**Looking among crystals of three elements for one with the wanted transverse speed of sound**

The task is to pick out, from 13 crystals of three elements, a crystal whose transverse speed of sound is 3.257 km/s within 0.100 km/s. Each candidate is calculated in turn with PBEsol, using the unnamed code.

From earlier calculations, the volume per atom of each candidate is already known. Here they are:

| candidate | volume per atom (Å³) |
|---|---|
| Si8GeSn (P1) | 21.5 |
| Ge3SeS2 (P-3m1) | 19.8 |
| Lu3NbO7 (Pnma) | 12.5 |
| Ge5SnN8 (R-3m) | 10.5 |
| AgPtMo2 (Pmm2) | 15.2 |
| AlFeO3 (R32) | 9.3 |
| MnGa2O4 (spinel) | 10.7 |
| Cs4Br3Cl (Im-3m) | 37.1 |
| FeCo4Ni4 (I4/mmm) | 10.5 |
| CeNiAs (P6_3/mmc) | 18.5 |
| CoAuSn2 (P-3m1) | 19.0 |
| In7Sb6As (R3m) | 33.7 |
| Ba2SiO4 (Pnma) | 15.6 |

For crystals of three elements, earlier results suggest that the volume per atom and the transverse speed of sound mostly move in opposite directions: a larger volume per atom tends to mean a lower transverse speed of sound. I chose the candidates with this in mind.

I started with FeCo4Ni4, which gave 3.447 km/s.

Since the result is above the target, I moved to a larger volume per atom and took Lu3NbO7 (12.5 Å³), which gave 3.016 km/s.

A straight line through the last two results puts the target at a volume per atom of about 11.4 Å³. Of the candidates left, MnGa2O4 comes nearest, at 10.7 Å³, and it gave 3.319 km/s.

That matches the target of 3.257 km/s within the tolerance, so this is the crystal I was looking for. It took three runs to find it.